This search covers 10 crystals that contain arsenic. The goal is a band gap on the k-point mesh of 0.72 eV within 0.09 eV, and candidates are calculated one after another using PBE+U in VASP. A gap below 0.1 eV counts as zero.

From earlier calculations, the formation energy of each candidate is already known:

```
candidate    structure  formation energy (eV/atom)
MnNiAs2O6         C2/c                       −1.55
Eu2Cd2As3         C2/m                       −0.76
MnAg3As2O8        C2/c                       −1.31
Mn3As4O6F6       I-43m                       −2.22
KCoAsO4            R-3                       −1.82
MnAs2F12         I-42d                       −2.56
MnHg2As2O9        I4cm                       −1.25
RbMn3As5O19         Cm                       −1.69
LiMnAsO4          Pnma                       −2.08
Eu2ZnAs2        P6_3mc                       −0.92
```

In earlier results for crystals that contain arsenic, candidates with a higher formation energy mostly showed a smaller band gap on the k-point mesh. That trend guides the selection here.

First up is Mn3As4O6F6, with a calculated band gap on the k-point mesh of 1.47 eV. Since the value is too high, the next choice is KCoAsO4, whose formation energy of −1.82 eV/atom is higher. It yields 2.23 eV. With KCoAsO4, the value moved further from the target, which the rule of thumb did not predict. Formation energy alone is not enough, so we keep searching. To bring the value down toward the target, we try a higher formation energy. MnHg2As2O9, at −1.25 eV/atom, gives 0.13 eV. According to a straight line through the two most recent results, the target corresponds to a formation energy of about −1.41 eV/atom. The candidate closest to this value is MnAg3As2O8, with −1.31 eV/atom, and it produces 0.77 eV. This is close enough to the target, and the search among the candidates ends here after four runs.